### Adjusting biaxial strain in the (001) plane to reach a chosen density for CsF (rock salt)

The question is at what biaxial strain in the (001) plane the density of CsF (rock salt) reaches 4.70 g/cm³, to within 0.01 g/cm³. It is answered by calculations with r2SCAN in VASP 6.6.1. Only -3, -2, -1 and 0 % are on offer as run settings.

First run at 0 %: 4.64 g/cm³.

-1 % was chosen next because stretching a crystal usually lowers its density and the last value was too low. It comes out at 4.71 g/cm³. This meets the target of 4.70 g/cm³ to within the tolerance, and the search ends.